# Minimum direct gap of crystals of space group Pnma that contain oxygen: screening for a target value

Task: among 9 crystals of space group Pnma that contain oxygen, find one with a minimum direct gap of 6.0 eV ± 0.2 eV. Candidates are calculated one by one with LDA in CP2K 2026.2. Prior to these calculations, all structures had been relaxed with PBEsol. Known mean atomic masses of the candidates:

\begin{tabular}{lr}
\hline
candidate & mean atomic mass (u) \\
\hline
AlHO2 & 15.00 \\
ScAlO3 & 23.99 \\
ZnIn2O4 & 51.29 \\
Ca2SiO4 & 24.61 \\
Mg2SiO4 & 20.10 \\
PbSO3 & 57.45 \\
In2O3 & 55.53 \\
CdTiO3 & 41.65 \\
GaHO2 & 25.68 \\
\hline
\end{tabular}

The selection was guided by earlier results for crystals of space group Pnma that contain oxygen, according to which those with a higher mean atomic mass mostly have a smaller minimum direct gap. The search begins with ZnIn2O4, which gives 0.7 eV. The value falls short of the target. A lower mean atomic mass is chosen, that of AlHO2 (15.00 u), giving 6.0 eV. The crystal sought is therefore this one. No further candidates were examined.